## A crystal with a set formation energy, chosen from crystals that contain boron

This section searches 11 crystals that contain boron for one whose formation energy is -2.081 eV/atom, within 0.050 eV/atom. Each candidate is calculated in turn with rev-vdW-DF2 in VASP 6.6.1.

The table below collects the mean nearest-neighbour distance of the candidates, as found in earlier calculations.

| candidate | mean nearest-neighbour distance (Å) |
|---|---|
| ScAl3B2N6 (P3m1) | 1.748 |
| In4B2P3N3 (P3m1) | 2.083 |
| In3B3AsN5 (P3m1) | 1.829 |
| AlB5P6 (Amm2) | 1.890 |
| NbBO4 (Cmmm) | 1.606 |
| AgBS2 (Pmc2_1) | 2.010 |
| AlB5As6 (Pm) | 2.108 |
| GaBAsP (R3m) | 2.102 |
| Al3B5As8 (Pm) | 2.081 |
| AlBSbAs (R3m) | 2.249 |
| GaB2N3 (Amm2) | 1.524 |

Since earlier results for crystals that contain boron show a larger mean nearest-neighbour distance mostly going with a higher formation energy, the mean nearest-neighbour distance is used to guide the choice.

AlBSbAs is calculated first. Its formation energy is 0.254 eV/atom. With the value too high, a candidate with a smaller mean nearest-neighbour distance follows. NbBO4, whose mean nearest-neighbour distance is 1.606 Å, gives -2.079 eV/atom. The crystal therefore meets the condition, and no further candidates need to be checked.